Finding the biaxial strain in the (0001) plane that gives CsMnI3 (P6_3/mmc) a set density

Target: a density of 4.197 g/cm³ for CsMnI3 (P6_3/mmc), within 0.010 g/cm³. Calculations with MACE-MPA-0 in MACE search over biaxial strain in the (0001) plane. Only the settings 0, +1, +2 and +3 % are available for runs.

At 0 %, the result is 4.409 g/cm³. So far the result is too high, and stretching a crystal usually lowers its density. The search therefore moves to +1 %: 4.338 g/cm³. A linear estimate from the last two runs puts the target near +3.0 %. The closest setting, +3 %, yields 4.201 g/cm³. The result lies within tolerance, and the search is complete after three runs.